Finding the biaxial strain in the (110) plane that gives TiO2 (I4_1/amd) a chosen band gap

We want to find the biaxial strain in the (110) plane at which TiO2 (I4_1/amd) has a band gap of 2.33 eV, give or take 0.01 eV. To get there we run r2SCAN+rVV10 calculations in VASP. The list of possible settings is short: -3, -2, -1 and 0 %. Nothing outside that list can be run.

At 0 %, our first calculation comes out at 2.47 eV.

Starting at the edge of the available settings gave a value above what we want. Nothing lies past that edge, so the search can only continue inward, with -2 %. That run gives 2.38 eV.

A straight line through the two most recent points crosses the target at about -3.1 %. Running at the nearest setting, -3 %, gives 2.33 eV.

That falls within the tolerance, so we are done.